At which biaxial strain in the (10-10) plane does the band gap of GaN (wurtzite) reach 1.31 eV, within 0.02 eV? We answer this with calculations using PBE in VASP. The available settings are 0, +0.8, +1.6 and +2.4 %. Values between them cannot be run.

The first setting tried is +1.6 %, which gives 1.45 eV. The result is too high, and one point does not give a direction. A second run at 0 % gives 1.71 eV.

A linear estimate from the last two runs puts the target near +2.46 %. We use the closest available setting, +2.4 %. It gives 1.31 eV. The value is close enough to the target of 1.31 eV, so no further run is needed.

The following table summarizes every run above, listed in the sequence in which it was done.

```
strain (%)  band gap (eV)
1.6                  1.45
0                    1.71
2.4                  1.31
```